At what biaxial strain in the (10-10) plane does the mean nearest-neighbour distance of GaInSb2 (P3m1) reach 2.6535 Å, within 0.0020 Å? We answer this with PBEsol calculations in VASP. Keep the available settings in mind. They are -3.6, -2.4, -1.2 and 0 %, and nothing in between.

Our first setting is 0 %. It gives 2.6980 Å. The last value was too high. Since stretching a crystal usually moves its atoms apart, the right move is toward -1.2 %. The result there is 2.6801 Å.

We moved in the right direction but fell short. So we go on to -2.4 %. It gives 2.6660 Å. The linear estimate from the last two runs is about -3.5 %. The nearest setting is -3.6 %. There we get 2.6527 Å. This is close enough to the target of 2.6535 Å, and we stop after four runs.